For Ba2HgBi2 (Ibam), we need the share of Ba replaced by Sr at which its volume per atom comes to 37.3 Å³ within 0.2 Å³. We find it with PBE+D3 runs in CP2K. Runs can only be done at 0, 25, 50, 75 and 100 %.

The first run, at 25 %, gives 39.7 Å³. That is too high, and one run does not show which way to go, so a second run follows at 50 %. It gives 38.6 Å³. From a straight line through the two latest results, the target should lie near 80 %. The closest setting, 75 %, gives 37.4 Å³. The target of 37.3 Å³ is thus met within the tolerance after three runs.